**Effect of pressure on the birefringence of MgAlGaSe4 (I-4)**

Calculations with r2SCAN, performed in the unnamed plane-wave code, are used to determine the pressure at which MgAlGaSe4 (I-4) attains a birefringence of 0.0503, within 0.0010. Runs are restricted to the settings 0, 1, 2 and 4 GPa.

A first calculation at 2 GPa gives a value of 0.0480. The result falls short of the target, but one run does not indicate the direction of change. A second run at 1 GPa gives 0.0528. No available setting met the tolerance. The target of 0.0503 lies between the results for the neighbouring settings 1 GPa and 2 GPa, but neither falls within the tolerance. The closer of the two is 2 GPa, with 0.0480. Linear interpolation between the two results places the target at about 1.5 GPa.